For Mg3Zn2O5 (C2/m), the biaxial strain in the (001) plane is sought at which the band gap equals 2.37 eV to within 0.01 eV. The calculations use PBEsol in FLEUR. Structural relaxation had been carried out earlier with PBE, not with the method of these calculations. Runs can be carried out at the following settings only: -1.6, -0.8, 0, +0.8 and +1.6 %.

A first run is made at 0 %. It gives 2.32 eV. The value is too low, but a single run does not indicate the direction. A second run at +1.6 % gives 2.27 eV. The last two runs, joined by a straight line, point to about -1.60 %. At -1.6 %, the nearest setting available, the result is 2.37 eV. The target is 2.37 eV, and this result falls within the tolerance. The search ends after three runs.